Which strain along [11-20] under uniaxial stress puts the density of CdCu2 (P6_3/mmc) at 9.43 g/cm³, within 0.01 g/cm³? Calculations with PBEsol in VASP 6.6.1 settle it. Runs are only available at -2, -1, 0, +1 and +2 %.

Starting at 0 %: 9.38 g/cm³. So far the result is too low. Because stretching a crystal usually lowers its density, the setting moves to -2 %, which gives 9.43 g/cm³. That is within the tolerance, so the search stops here.